Among 14 crystals that contain scandium, a crystal with an effective electron mass of 2.47 mₑ is sought, with a tolerance of 0.07 mₑ. Each candidate is calculated in turn, using TPSS in VASP 6.6.1. The crystal structures had been relaxed with PBEsol before these calculations. The table below lists the band gap for each candidate. The values come from earlier calculations.

| candidate | structure | band gap (eV) |
|---|---|---|
| Y2ScGaN4 | R-3m | 0.6 |
| Lu2ScAlO6 | I4/m | 3.6 |
| Sc2AlBiO6 | P-6m2 | 1.9 |
| ScInO3 | R3c | 3.0 |
| Sc2TaNbO8 | P2 | 3.8 |
| YSc2AlO6 | P-6m2 | 3.8 |
| Sc2AlInO6 | P-6m2 | 2.6 |
| Sc2GaN3 | I4/mmm | 0.4 |
| Y2ScAlO6 | R-3 | 4.6 |
| ScTaO4 | Pc | 3.1 |
| Y3Sc2InN6 | Cm | 0.5 |
| ScAl3O6 | R3 | 5.4 |
| ScAl2InO6 | R3 | 3.6 |
| Sc2InN3 | I4/mmm | 0.6 |

The choice of candidates rests on earlier results for crystals that contain scandium. In these, the effective electron mass is mostly larger where the band gap is larger.

The search starts with ScAl2InO6, which gives 0.40 mₑ. Since the result is too low, ScAl3O6 is chosen next for its larger band gap of 5.4 eV. It yields 2.48 mₑ. After two runs, ScAl3O6 is found to meet the target, with 2.48 mₑ.